## Finding the thickness of a film with (10-10) faces that gives MgO (wurtzite) the wanted ionisation energy

The question addressed here is at which thickness of a film with (10-10) faces the ionisation energy of MgO (wurtzite) reaches 5.218 eV, within 0.002 eV, and calculations with CP2K at the PBE level are used to answer it. The structures had been optimised beforehand with PBEsol, a different method from that of the present calculations. It should be kept in mind that the available settings are limited to 5.7, 8.6, 11.4 and 14.3 Å.

The first run, at 5.7 Å, gives 5.386 eV.

A value that is too high at the very end of the range leaves only the settings on one side to be tried, and the search accordingly moved to 11.4 Å, where the result was 5.218 eV.

The result is therefore close enough to the target, and the search concluded after two runs.